At which share of Li replaced by Na does the lattice parameter a of Li2O (antifluorite) reach 5.3584 Å, within 0.0300 Å? We answer this with PBEsol+D3(BJ) calculations in GPAW 26.7.0. The calculations can be set up for the following settings and no others: 0, 37.5, 62.5, 75 and 100 %.

Starting at 75 % gives 5.2828 Å.

Since the value is too low and the direction is unknown, we try 100 %. This gives 5.4369 Å.

The target of 5.3584 Å falls between the results for 75 % and 100 %. These are neighbouring settings, and no setting between them is available. Neither result is close enough. The nearest is 75 %, with 5.2828 Å, and a straight line between the two results reaches the target at roughly 87 %.